I want to find the biaxial strain in the (001) plane at which the Fermi velocity of NbVP2 (Imm2) reaches 2.56 ×10⁵ m/s, within 0.01 ×10⁵ m/s, using PBE calculations in CP2K 2026.2. For this, I am restricted to runs at -4.5, -3, -1.5 and 0 %.

The first run, at 0 %, gives 2.39 ×10⁵ m/s.
My starting point was already at the end of the range, and the result there was too low. That leaves only one direction to go, so the next run was -1.5 %, which gave 2.49 ×10⁵ m/s.
Drawing a straight line through the last two points puts the target near -2.5 %. At -3 %, the nearest available, the result is 2.56 ×10⁵ m/s.
Good enough: the result is within tolerance, and I made three runs in total.

Below is each run I described above, listed in the order of running.

| strain (%) | mean Fermi velocity (×10⁵ m/s) |
|---|---|
| 0 | 2.39 |
| -1.5 | 2.49 |
| -3 | 2.56 |